**The biaxial strain in the (001) plane at which Sr3Ti2SnO9 (Cmmm) reaches a chosen density**

This section determines the biaxial strain in the (001) plane for which Sr3Ti2SnO9 (Cmmm) attains a density of 5.39 g/cm³, to within 0.01 g/cm³, using MACE-MPA-0 calculations in MACE. Runs can be carried out only at 0, +0.8, +1.6 and +2.4 %, so the answer has to be found among these settings.

At +0.8 %, the first run gives a value of 5.34 g/cm³.

So far the value is too low. Since stretching a crystal usually lowers its density, the next setting should lie on the side that corrects this, and 0 % was chosen. It gave 5.39 g/cm³. The value now agrees with the target of 5.39 g/cm³ within the tolerance, and the search is complete after two runs.